The lattice parameter b of Cd2PbTe2Se (Imm2) was calculated with SIESTA 5.4.2 at the LDA level for several values of the pressure, until a value of 4.577 Å was reached within 0.007 Å. Runs can be performed only at the settings 0, 2, 4 and 6 GPa, and no intermediate values are accessible.

At 0 GPa, a value of 4.682 Å was obtained. The value obtained so far was too high. Since pressure usually shortens the lattice parameters, the search moved to 2 GPa, which gave 4.624 Å.

From a straight line through the two most recent points, the target is expected at about 3.6 GPa. The run at 4 GPa, the nearest available setting, yielded 4.580 Å. This result agrees with the target within the tolerance, so that no further runs were required.